The mean nearest-neighbour distance of Si3GeO8 (Pmmm) should come to 1.908 Å, within 0.010 Å. I search over the share of Si replaced by Sn, with SevenNet-0 in SevenNet. My choice is limited to 0, 33.3, 66.7 and 100 %.

At 33.3 % the result is 1.848 Å. Too low, direction unknown. I try 66.7 % and get 1.905 Å. That is within the tolerance, so I stop here.